Goal: find among 15 crystals that contain hafnium a crystal whose minimum direct gap is 3.42 eV, within 0.10 eV. Each candidate was calculated separately with r2SCAN+D3(BJ)-ATM in the unnamed plane-wave code.

Each candidate's mean nearest-neighbour distance had been calculated earlier. These values are given below.

```
candidate             mean nearest-neighbour distance (Å)
HfO2 (P4_2/nmc)                                      2.06
HfZn2SiO6 (R3)                                       1.86
ZrHf2Se6 (P-31m)                                     2.67
HfGeO4 (F-43m)                                       1.76
ZrHf2Si4SnO16 (Immm)                                 1.84
HfTi3O8 (Immm)                                       1.96
HfPtSe2S2 (P2/m)                                     2.48
ScHfTaO6 (P4_2nm)                                    2.01
HfTi3O8 (C222)                                       1.94
HfTiO4 (P4/mmm)                                      2.12
HfSi3O8 (P2/m)                                       1.81
Hf3Ge3N8 (Imm2)                                      1.96
ZrHfGe2O8 (Cm)                                       1.86
HfS2 (P2_1/c)                                        2.53
HfSn2Se3S3 (P3m1)                                    2.61
```

The choice followed earlier results for crystals that contain hafnium, in which a larger mean nearest-neighbour distance was mostly accompanied by a smaller minimum direct gap.

First calculated was HfO2, with a minimum direct gap of 5.34 eV. Since the result was too high, we chose HfPtSe2S2, with a larger mean nearest-neighbour distance (2.48 Å). Its result was 1.03 eV. This was too low, so a crystal with a smaller mean nearest-neighbour distance came next: HfTiO4 (P4/mmm), whose mean nearest-neighbour distance is 2.12 Å. It gave 1.77 eV. Between 2.06 Å and 2.12 Å was where the mean nearest-neighbour distance of the wanted crystal should have been, according to the search rule and the results collected. When the search ended, no candidate left untried had a mean nearest-neighbour distance in that range. The result nearest to it came from HfTiO4 (P4/mmm), at 1.77 eV.